A search among films that contain iron for a given net spin moment per atom

The following question is considered: which of 9 films that contain iron has a net spin moment per atom of 1.86 μB, within 0.05 μB? The net spin moment per atom is obtained with PBEsol in the unnamed plane-wave code, one candidate after another. Values of the mean nearest-neighbour distance are available from earlier calculations for all candidates and are summarised in the following table.

| candidate | crystal structure | film | mean nearest-neighbour distance (Å) |
|---|---|---|---|
| Fe6NiPt(111) | – | 8 Å, Ni at the surface | 2.51 |
| GaFe3(311) | Cu3Au type | 4.3 Å | 2.38 |
| FeCo6(11-20) | R-3m | 4.9 Å | 2.36 |
| MnFe3Ni(100) | – | 12 Å, Mn at the surface | 2.39 |
| MnFeNi2(001) | – | 9 Å, Mn at the surface | 2.44 |
| Fe3CoNiPd(010) | Cm | 5.4 Å | 2.41 |
| MnFe2Ni3B3(010) | – | 8 Å, Mn at the surface | 2.03 |
| BiFeO3(11-20) | R3c | 8.2 Å | 1.96 |
| Fe3Pt(111) | Cu3Au type | 6.4 Å | 2.58 |

The choice is guided by a trend seen in earlier results for films that contain iron: among them, a larger mean nearest-neighbour distance mostly goes with a larger net spin moment per atom.

A value of 1.77 μB results for GaFe3(311), the first candidate.

This result is too low, so a crystal with a larger mean nearest-neighbour distance is taken next: Fe3CoNiPd(010), with a mean nearest-neighbour distance of 2.41 Å. It gives 1.90 μB.

With this, the crystal that was sought has been found.